Searching films that contain aluminium for a target electron affinity

Which of 11 films that contain aluminium has an electron affinity of 4.38 eV, within 0.07 eV? We answer this one candidate at a time. Each calculation uses PBE in CP2K 2026.2. Earlier calculations give the band gap of each candidate. The table lists these values.

| candidate | crystal structure | film | band gap (eV) |
|---|---|---|---|
| AlInCu2O4(010) | C2/m | 4.6 Å | 0.314 |
| AlAgTe2(11-20) | R-3m | 4.1 Å | 2.356 |
| La2AlFeO6(11-20) | R-3 | 11.1 Å | 0.581 |
| AlP(10-10) | wurtzite | 6.7 Å | 1.952 |
| AlGaInAs3(11-20) | P3m1 | 4.2 Å | 1.689 |
| GaAlN2(100) | Pmn2_1 | 7.9 Å | 2.141 |
| Al5GaN6(10-10) | P31m | 14.1 Å | 2.894 |
| GaAlP2(11-20) | R3m | 3.9 Å | 2.096 |
| Al2GaBiO6(0001) | – | 9 Å, Bi at the surface | 3.675 |
| YAlO3(11-20) | R-3c | 10.6 Å | 4.015 |
| ScAlIn2N4(010) | Cm | 6.9 Å | 1.266 |

Among films that contain aluminium, a larger band gap mostly goes with a smaller electron affinity. Earlier results show this. We use it to pick the next candidate.

We start with ScAlIn2N4(010). The result is 3.69 eV.

The value falls short of the target. We pick a smaller band gap. La2AlFeO6(11-20) has 0.581 eV and yields 4.42 eV.

This crystal is the one we were looking for. The search ends.